We want the transverse strain of TiTaO4 (I-4m2) to come to 1.0 %, give or take 0.1 %, by changing the strain along [100] under uniaxial stress. Each run is a calculation with PBE in VASP. Only the following settings are available for runs: -2, -1, +1 and +2 %.

A first calculation at +1 % yields -0.5 %. At this stage the value is too low. Physics helps with the next step: a crystal that is stretched in one direction usually shrinks across it. We therefore choose -2 %, which gives 1.0 %. This result is close enough to the target of 1.0 %, and we stop here after two runs.